## A target change in volume per atom among indium-doped crystals

Which of 10 indium-doped crystals has a change in volume per atom of 1.3 %, within 0.1 %? We calculate the change in volume per atom for one candidate at a time, using r2SCAN+D3(BJ)-ATM in the unnamed plane-wave code.

Earlier calculations provide a useful starting point. The table lists the distance to the site's neighbours of every candidate.

| candidate | crystal structure | defect | mean distance to neighbours (Å) |
|---|---|---|---|
| AuIrMo6 | Pm-3 | In-doped, cell of 32 atoms | 2.8225 |
| SiGe5N8 | Pm | In-doped, cell of 28 atoms | 2.0354 |
| HfS2 | CdI2 type | In-doped, cell of 27 atoms | 2.6213 |
| Li2CdGeSe4 | I-42m | In-doped, cell of 40 atoms | 2.6367 |
| ZnGeO3 | R3c | In-doped, cell of 40 atoms | 2.0687 |
| Zn2Si2As3P | C2 | In-doped, cell of 48 atoms | 2.5518 |
| SrHg | CsCl type | In-doped, cell of 32 atoms | 3.4500 |
| Sc2GeTe2Se2 | Imm2 | In-doped, cell of 35 atoms | 2.9271 |
| Zn3Ga2Se6 | R3 | In-doped, cell of 33 atoms | 2.6900 |
| ZnAg2SiO4 | Pc | In-doped, cell of 32 atoms | 2.0570 |

In earlier results for indium-doped crystals, crystals with a larger distance to the site's neighbours mostly show a smaller change in volume per atom. The choice of candidate follows this trend.

Our first calculation is for In-doped SrHg. The change in volume per atom is 0.6 %.

The value is below the target. We therefore choose In-doped Sc2GeTe2Se2, which has a smaller distance to the site's neighbours of 2.9271 Å, and obtain 1.3 %.

That is close enough to 1.3 %, and the search ends with this crystal.